**Adjusting the share of Ga replaced by In to obtain the required volume per atom in Ga2O3 (R-3c)**

This section determines, by MACE-MPA-0+D3(BJ) calculations in MACE 0.3.16, the share of Ga replaced by In that brings the volume per atom of Ga2O3 (R-3c) to 9.8 Å³ with a tolerance of 0.2 Å³. The set of permitted settings is limited to 0, 25, 50, 75 and 100 %, and any run must use one of these.

A first calculation at 25 % returns 10.5 Å³. Too high so far. A second run, needed to establish the direction, is made at 75 % and returns 12.1 Å³.

Fitting a straight line to the last two results puts the target at roughly 3 %. The closest setting that can be used is 0 %, and it gives 9.8 Å³. This is within tolerance of the target, so the search ends here.